### Finding the strain along [0001] under uniaxial stress at which AlBiO3 (R3c) reaches a set minimum direct gap

This search looks for the strain along [0001] under uniaxial stress at which the minimum direct gap of AlBiO3 (R3c) equals 3.98 eV within 0.01 eV. Each run is an HSEsol calculation in VASP 6.6.1. I took the structures from an earlier relaxation with PBEsol. In this workflow I am limited to the settings -2.4, -1.2, 0, +1.2 and +2.4 %.

I start at +2.4 %, which gives 4.25 eV. Because the first run, at the end of the range, gave a value that was too high, I could only move in one direction. I chose +1.2 % and obtained 4.23 eV. Moving the same way again, I run at 0 %, since the last step did not go far enough. The result is 4.20 eV. That moved toward the target without reaching it. I continue in the same direction to −2.4 % and get 3.98 eV. The search is complete after four runs, as the result falls within the tolerance.